The aim here is to find at which biaxial strain in the (001) plane the strain normal to the plane of CoSi2 (fluorite) comes to 2.9 %, within 0.2 %. I answer this with PET-OMat-S calculations in UPET 0.3.1. Calculations can be carried out only at the following settings: -2, -1, +1 and +2 %.

My first run used +1 % and gave a value of -0.9 %. Given that a crystal that is stretched in a plane usually gets thinner across it, and that the value so far was too low, the appropriate next setting was -1 %. At this setting I found 1.3 %. The last two runs, joined by a straight line, point to about -2.5 %. At -2 %, the closest available setting, I obtained 2.8 %. This lies within the tolerance around the target of 2.9 %, so I ended the search after three runs.